9 films that contain tungsten are candidates. Target surface energy: 3.338 J/m², within 0.050 J/m². Each is calculated in turn with r2SCAN in GPAW. The table gives the mean nearest-neighbour distance of each candidate, taken from earlier calculations.

```
candidate,crystal structure,film,mean nearest-neighbour distance (Å)
WMo2(0001),CdI2 type,8.2 Å,2.58
ReW3(010),Immm,4.4 Å,2.56
WMo(010),Cmme,6.7 Å,2.68
NbW(010),Cmmm,4.5 Å,2.67
W2Si3Ge(010),Amm2,6.9 Å,2.52
W2MoSi6(001),C222,19.8 Å,2.52
VWSi2Ge2(110),P4/mmm,6.8 Å,2.53
WMoSi3Ge(010),Amm2,4.6 Å,2.52
WSi2(0001),P6_222,4.4 Å,2.53
```

In earlier results for films that contain tungsten, the surface energy is mostly higher when the mean nearest-neighbour distance is larger. This is used to pick candidates.

First candidate: W2MoSi6(001), surface energy 2.076 J/m².

The result is too low, so NbW(010) follows, its mean nearest-neighbour distance larger at 2.67 Å. Result 2.798 J/m².

The value lies below the target, and a candidate with a larger mean nearest-neighbour distance is taken: WMo(010) (2.68 Å), which gives 3.322 J/m².

3.322 J/m² for WMo(010) meets the target of 3.338 J/m², after three runs.